Which of 10 crystals that contain scandium has a band gap of 1.1 eV, within 0.2 eV, was determined by calculating the band gap of the candidates one by one with r2SCAN in the unnamed code. Earlier calculations provide the mean nearest-neighbour distance for every candidate. These values are given below.

```
candidate            mean nearest-neighbour distance (Å)
ScAu2 (I4/mmm)                                    2.8671
Y2ScInN4 (R3m)                                    2.3491
Sc3AlCu2 (P4/mmm)                                 2.8095
LuSc2AlO6 (R3)                                    1.9907
Sc4Al3N7 (C2/m)                                   2.0584
Lu3ScS4 (Pm-3m)                                   2.6652
SrSc2NbO6 (R32)                                   2.0070
YSc8Ga2InN12 (C2/m)                               2.2115
La2YSc3O9 (P4/mmm)                                2.1723
Sc6TeO12 (R-3)                                    1.9955
```

For crystals that contain scandium, earlier results indicate that the band gap is mostly smaller when the mean nearest-neighbour distance is larger. This relation was applied in selecting the candidates.

The search was started with La2YSc3O9, giving 3.1 eV. As the value was too high, Lu3ScS4 was taken next because of its larger mean nearest-neighbour distance of 2.6652 Å. A value of 0.0 eV was obtained. The result lay below the target. Accordingly, a candidate with a smaller mean nearest-neighbour distance was selected, namely Y2ScInN4 (2.3491 Å), which gave 1.2 eV. This crystal matches the target of 1.1 eV within the tolerance and was accordingly taken as the result of the search.